Selecting by bulk modulus among crystals that contain magnesium

I sought, among 9 crystals that contain magnesium, a crystal with a bulk modulus of 38.7 GPa within 0.9 GPa. The bulk modulus was computed with PET-OMAD-S in UPET 0.3.1, one candidate at a time. Earlier calculations provide the volume per atom of every candidate, and I collect them here.

```
candidate            volume per atom (Å³)
BaMg2As2 (P-3m1)                   26.501
SrMg (CsCl type)                   35.080
SrMgTe4 (P2_1/c)                   33.054
Mg6SbAs3 (Cm)                      22.185
Na4Mg3ZnAs4 (I-42m)                22.053
MgHgSnSe2S2 (C2)                   26.641
NaMgAs (P4/nmm)                    22.777
MgO (Pm-3n)                        14.597
Mg2TeSe (Cm)                       29.563
```

My choice is guided by earlier results for crystals that contain magnesium, in which those with a larger volume per atom mostly show a lower bulk modulus.

1. The search starts with SrMg. Its bulk modulus is 19.9 GPa.
2. The result is below the target. Moving to a smaller volume per atom, I took Mg2TeSe, at 29.563 Å³, which gives 38.5 GPa.

I stop here, since this crystal meets the target of 38.7 GPa.